This search looks for the strain along [100] under uniaxial stress that gives Sc4InN5 (C2/m) a density of 5.27 g/cm³, allowing 0.01 g/cm³. All runs are done in Quantum ESPRESSO 7.5 with PBEsol. Only the settings -2, -1, 0, +1 and +2 % are accessible to the calculations.

The search starts at 0 %, which gives 5.30 g/cm³.

So far the result is too high. It is known that stretching a crystal usually lowers its density. The next setting is therefore +2 %, and it yields 5.24 g/cm³.

The last two runs define a straight line that meets the target at about +1.0 %. At +1 %, the nearest setting available, the result is 5.27 g/cm³.

The run at +1 % gives 5.27 g/cm³, which meets the target of 5.27 g/cm³. The search is complete after three runs.